## Tuning the band gap of SiO2 (rutile) by strain along [110] under uniaxial stress

The target is a band gap of 7.78 eV for SiO2 (rutile), with a tolerance of 0.02 eV. The strain along [110] under uniaxial stress is varied between runs, each calculated with PBE0 in VASP 6.6.1. All calculations use structures relaxed beforehand with PBE. At settings other than -1.2, 0, +1.2 and +2.4 %, no runs could be done.

Starting at +2.4 %, one obtains 7.45 eV. The first run was made at one end of the available range of settings, and its value was too low. Only settings on one side therefore remain, and the next run, at +1.2 %, gives 7.55 eV. A straight line through the last two runs reaches the target at about −1.6 %. The nearest available setting is −1.2 %, which gives 7.77 eV. Since this value satisfies the tolerance, the search terminates after three runs.

All runs of this section are collected in the following table in chronological order.

```
strain (%)  band gap (eV)
2.4                  7.45
1.2                  7.55
−1.2                 7.77
```